# Volume per atom of Si2Ge5Sn (P3m1) as a function of strain along [0001] under uniaxial stress

Sought: the strain along [0001] under uniaxial stress that gives Si2Ge5Sn (P3m1) a volume per atom of 24.18 Å³, within 0.01 Å³. All runs were made with PET-OMat-S in UPET 0.3.1. No settings other than -1.5, -1, -0.5 and 0 % were considered in the calculations.

First, a run at 0 % is performed, giving 24.34 Å³.
The next run used -0.5 %, which gave 24.26 Å³. This setting was chosen on the side indicated by physics, since stretching a crystal usually gives it more volume and the preceding value was too high.
The target is estimated at about -1.00 % by a straight line through the two latest runs. The nearest setting that can be used is -1 %, and it gives 24.18 Å³.
The target 24.18 Å³ is thereby reached within the tolerance, and no further runs were made.